We search for the pressure that brings the density of Na3SbAs2Cl2 (Fmm2) to 3.876 g/cm³ ± 0.040 g/cm³, using LDA in CP2K 2026.2. Calculations are available only at 0, 1.5, 3, 4.5 and 6 GPa.

We start at 0 GPa and obtain 3.769 g/cm³.

The value so far is too low. Since pressure raises the density, the next run uses 3 GPa, which gives 4.108 g/cm³.

The last two runs, joined by a straight line, point to about 0.9 GPa. At 1.5 GPa, the nearest setting available, the result is 3.952 g/cm³.

Neither 0 GPa nor 1.5 GPa gives a result within the tolerance, although the target of 3.876 g/cm³ lies between them and no setting exists in between. The best is 1.5 GPa, with 3.952 g/cm³. A straight line through both results meets the target at roughly 0.9 GPa.